At which strain along [1-100] under uniaxial stress does the mean nearest-neighbour distance of Cu3Ag3Sn2 (P-6m2) come to 2.7626 Å, within 0.0010 Å? We answer this with PBEsol calculations in VASP 6.6.1. Runs are possible only at -2.4, -1.2, 0, +1.2 and +2.4 %.

We start at 0 % and obtain 2.7697 Å. The value is too high, but a single run cannot tell which way to move. At +2.4 % we get 2.7597 Å. By a straight line through the last two points, the target lies near +1.7 %. At +1.2 %, the closest available, the result is 2.7646 Å. The search ends without a match. Between the neighbouring settings +1.2 % and +2.4 % the result crosses 2.7626 Å, but neither falls within tolerance. +1.2 % comes closest, with 2.7646 Å, and a straight line between the two gives about +1.7 %.